Task: find the pressure at which the minimum optical phonon frequency of LaAgSb2 (P4/nmm) reaches 60.02 cm⁻¹, within 0.50 cm⁻¹. Calculations use PBEsol in VASP 6.6.1. The available settings are limited to 0, 2, 4 and 8 GPa, and no runs are possible in between.

Starting at 8 GPa, the result is 65.18 cm⁻¹.

With 4 GPa, the next run gives 60.22 cm⁻¹. This follows from the first run, which used the outermost setting and returned a value that was too high, so only one side of the range was left to search.

This is within tolerance of the target, and the search ends.